Among 13 point defects in crystals that contain oxygen, I want one whose substitution energy is -1.7 eV, within 0.2 eV. I run MACE-MPA-0 in MACE, one candidate after another.

I start from the changes in volume per atom calculated earlier for each candidate.

```
candidate  crystal structure                      defect  change in volume (%)
Zn4SiSnO8              F-43m   H-doped, cell of 56 atoms                 1.330
MgO2                    Pa-3  Te-doped, cell of 48 atoms                 1.788
LaTaO4                Cmc2_1  Ba-doped, cell of 24 atoms                 2.530
CsOs2O6                Fd-3m  Sr-doped, cell of 36 atoms                -1.843
Hf2CO                   R-3m  Ti-doped, cell of 28 atoms                -0.975
Zr2HfTiO8              I-42m   S-doped, cell of 24 atoms                 7.439
MgZnO2                  P3m1  Ag-doped, cell of 36 atoms                 1.652
Li3TaO4                 C2/c   S-doped, cell of 32 atoms                 6.248
Ba4Zr3O10             I4/mmm  Br-doped, cell of 34 atoms                 4.717
AlAgO2                  R-3m  Se-doped, cell of 52 atoms                 2.933
Mg5Zn3O8                C2/m  Al-doped, cell of 32 atoms                 0.331
Mg2Pd3O8              P6_3mc  Cu-doped, cell of 26 atoms                 0.481
ScInCu2O4               P2/m  Cd-doped, cell of 32 atoms                 0.954
```

Among point defects in crystals that contain oxygen, a larger change in volume per atom has mostly gone with a higher substitution energy in earlier results. This guides my choice.

First candidate: Cd-doped ScInCu2O4. Result: 1.2 eV. The result is above the target, so the next pick has a smaller change in volume per atom. That is Sr-doped CsOs2O6, with -1.843 %, and it gives -1.6 eV. This crystal meets the target. Done after two runs.